The aim is to find the biaxial strain in its plane at which the band gap of ZrHfS4 (single layer) reaches 1.135 eV, within 0.020 eV. This is determined with LDA calculations in Quantum ESPRESSO. The calculations used crystal structures relaxed with PBEsol. Runs are available at -1, 0, +1 and +2 % and at no intermediate or further settings.

The first run, at -1 %, gives 0.885 eV.

The first run used a setting at one end of the available range, and the result was too low. Only settings on one side are therefore left, and +1 % was run next. It gave 1.129 eV.

This is within the tolerance, so the search ends after two runs.